**Matching a target phonon-limited hole mobility at 300 K within a set of crystals of space group I-4m2 that contain nitrogen**

In this protocol the phonon-limited hole mobility at 300 K of 8 crystals of space group I-4m2 that contain nitrogen is calculated one crystal after the other with PBEsol in Quantum ESPRESSO until one of them reaches 40 cm²/(V s) within 5 cm²/(V s). The mobility also draws on other calculations: HSE06 bands from VASP, and GGA electron–phonon couplings from Quantum ESPRESSO.

Values of the band gap from earlier calculations are available for all candidates and are listed below.

| candidate | band gap (eV) |
|---|---|
| AlIn2N3 | 0.464 |
| Al2GaN3 | 3.133 |
| ScGa2N3 | 1.879 |
| GaB2PN2 | 0.778 |
| InB2PN2 | 0.000 |
| AlB2PN2 | 0.838 |
| Sc2InN3 | 1.881 |
| AlB2N3 | 3.023 |

In earlier results for crystals of space group I-4m2 that contain nitrogen, those with a larger band gap have mostly shown a lower phonon-limited hole mobility at 300 K, and the selection of candidates relies on this.

For AlB2N3, with which the search opens, the result is 81 cm²/(V s). Since the result lies above the target, we turn to a crystal with a larger band gap, namely Al2GaN3 at 3.133 eV. It gives 43 cm²/(V s). The crystal therefore matches the target within the tolerance and is the one the search was looking for.